**Tuning the volume per atom of ZnIn2O4 (Pnma) by varying the pressure**

The task is to find the pressure at which ZnIn2O4 (Pnma) has a volume per atom of 13.073 Å³, within 0.040 Å³. For this, calculations are made with SevenNet-0 in SevenNet. For this question, the settings at which runs can be carried out are 0, 1.5, 3, 4.5 and 6 GPa, and no others.

A value of 13.487 Å³ is found in the first run, which is made at 0 GPa. So far the result is too high. It is known that pressure lowers the volume per atom. Accordingly, 1.5 GPa is tried next, and 13.256 Å³ is obtained.

A linear estimate from the last two runs puts the target at about 2.7 GPa. Since the nearest setting that can be used is 3 GPa, the next run is made there. It gives 13.049 Å³. The required accuracy has been reached, and the search is finished with three runs.